Finding the pressure that gives Zr2SN2 (P-3m1) a desired density

Using Quantum ESPRESSO with WC, we looked for the pressure at which Zr2SN2 (P-3m1) attains a density of 5.76 g/cm³, accepting results within 0.01 g/cm³. Runs are available at 0, 2, 4 and 8 GPa and at no other settings.

At 0 GPa, the starting point, the result is 5.63 g/cm³. The value so far is too low. Since pressure raises the density, the next run moved to 2 GPa, which gave 5.70 g/cm³. Following a straight line through the two most recent runs, we expect the target around 3.7 GPa. At 4 GPa, the nearest available setting, we obtain 5.76 g/cm³. That result lies within the tolerance, and no further runs were needed. The search took three runs in total.